**Band gap across crystals of space group Cm**

This entry looks for a band gap of 2.37 eV, to within 0.07 eV, among 13 crystals of space group Cm, calculating one candidate at a time with HSE06@PBE in GPAW 26.7.0. No relaxation was part of these runs. The structures had already been relaxed with r2SCAN. Candidates and their known mean atomic mass:

```
candidate	mean atomic mass (u)
Al5SbAs5P	55.19
Ga3InAs2P2	66.97
Cs3P2Br7Cl2	77.92
Mg2ZnCd2O5	41.88
MgZnTe2	86.22
HgZnTe2	130.29
Zn4Be2Cd3Hg3S12	66.80
Cd6Te3Se2S	103.94
Cd2TeSe	107.85
MgZn4O5	36.58
Mg2ZnCdTe4	92.10
Mg3Zn2CdTe6	90.14
Cd4Te3Se	113.93
```

Guiding the choice: in earlier results for crystals of space group Cm, those with a higher mean atomic mass mostly had a smaller band gap. First candidate: Mg2ZnCdTe4, with a band gap of 2.18 eV. Below target, so the next pick is Mg3Zn2CdTe6, whose mean atomic mass, 90.14 u, is lower. Result: 2.34 eV. Found it. This crystal meets the tolerance after two runs.